# The biaxial strain in the (010) plane that gives AlGa2InP4 (Cm) a chosen strain normal to the plane

For AlGa2InP4 (Cm), the strain normal to the plane depends on biaxial strain in the (010) plane. The aim is a value of 1.5 %, within 0.1 %. The calculations are done with GFN1-xTB in tblite. The settings at which a calculation may be performed are restricted to -2, -1, +1 and +2 %.

The first result is -1.3 %. It comes from the run at +2 %. So far the result was too low. It is known that a crystal that is stretched in a plane usually gets thinner across it. That pointed to +1 % as the next setting. The run gave -0.7 %. A linear estimate puts the target near -2.7 %. The nearest setting available is -2 %. There the result is 1.5 %. The result 1.5 % at -2 % is close enough to 1.5 %. It took three runs to get there.